### Selecting among crystals that contain phosphorus by their Fermi velocity

Which of 10 crystals that contain phosphorus has a Fermi velocity of 6.50 ×10⁵ m/s, within 0.20 ×10⁵ m/s? The Fermi velocity was calculated for one candidate at a time with PBEsol in Quantum ESPRESSO. Structural relaxation was carried out beforehand with PBE, and the resulting structures were used without further change. The table below lists the mean atomic mass of each candidate, which is already known.

\begin{tabular}{lr}
\hline
candidate & mean atomic mass (u) \\
\hline
SrInP (P-6m2) & 77.8 \\
MoP (WC type) & 63.5 \\
Cr2AsP (P-6m2) & 52.5 \\
InP (rock salt) & 72.9 \\
SrPbP (P-6m2) & 108.6 \\
Co2PBr (P-6m2) & 57.2 \\
YPbPO (P4/mmm) & 85.8 \\
TaNbP2 (Imm2) & 84.0 \\
TaNbAsP (Imm2) & 94.9 \\
Ir2P (antifluorite) & 138.5 \\
\hline
\end{tabular}

The selection is guided by earlier results for crystals that contain phosphorus: in these, a higher mean atomic mass mostly goes with a higher Fermi velocity.

The value obtained for YPbPO, the starting candidate, is 5.51 ×10⁵ m/s. As the result falls short of the target, the search moves to a higher mean atomic mass. The next candidate, TaNbAsP (94.9 u), yields 3.39 ×10⁵ m/s. The result for TaNbAsP does not follow the expected trend and moves away from the target. The mean atomic mass is therefore only a partial guide, and further candidates are considered. To raise the result, a candidate with a higher mean atomic mass is needed. Ir2P, at 138.5 u, gives 9.69 ×10⁵ m/s. Linear estimate from the last two results: a mean atomic mass of about 116.4 u. The closest remaining candidate is SrPbP, at 108.6 u. It gives 6.56 ×10⁵ m/s. Since the value is within the tolerance, this crystal is identified as the one sought, and no further candidates need to be examined.